Which of 14 crystals that contain bromine has a volume per atom of 44.3 Å³, within 1.0 Å³? We calculate the volume per atom for one candidate at a time, with HSE06 in VASP.

We start from the mean atomic mass, which is known for all candidates:

```
candidate	mean atomic mass (u)
Cs2Pb2I3Br3 (Pmc2_1)	130.1
CdBr2 (fluorite)	90.7
Cs4Pb4I9Br3 (Pm)	137.1
CsRbPb2Br6 (P4/mmm)	111.2
Cs2AgBiBr6 (Fm-3m)	106.2
Li4BrN (R-3m)	20.3
Li6Br3N (P-3m1)	29.5
Li6PBrO5 (F-43m)	17.9
Cs2NiBrCl5 (I4mm)	64.6
Cs2Rb2Br2O (I4/mmm)	87.5
CsRb3Pb4Br12 (Im-3m)	108.8
CsPbIBr2 (Pmn2_1)	125.4
Cs3RbPb4Br12 (Im-3m)	113.6
TlPbBr3 (cubic perovskite)	130.3
```

We choose the next candidate with a rule from earlier results. For crystals that contain bromine, the volume per atom is mostly larger when the mean atomic mass is higher. Our first choice is Li6Br3N. The calculated volume per atom is 16.2 Å³. The result is too low. A crystal with a higher mean atomic mass should help. We choose Cs2Pb2I3Br3, at 130.1 u, and get 44.0 Å³. The result for Cs2Pb2I3Br3, 44.0 Å³, lies within the tolerance. We stop after two runs.